The thickness of a film with (001) faces that brings the mean nearest-neighbour distance of TiO2 (I4_1/amd) to 1.948 Å ± 0.001 Å is sought, using MACE-MPA-0 in MACE. Only the following settings are available for runs: 4.8, 7.2, 9.6 and 12 Å.

Run 1 is at 12 Å: 1.950 Å. The first run already used a setting at the end of the range, and its value came out too high. That leaves only the settings on one side of it, so the next run uses 7.2 Å. It gives 1.945 Å. Next is 9.6 Å, between 7.2 Å and 12 Å, which bracket the target. It gives 1.948 Å. This is close enough to 1.948 Å. The search is complete.

All runs are collected in the following table in the order of execution.

| thickness (Å) | mean nearest-neighbour distance (Å) |
|---|---|
| 12 | 1.950 |
| 7.2 | 1.945 |
| 9.6 | 1.948 |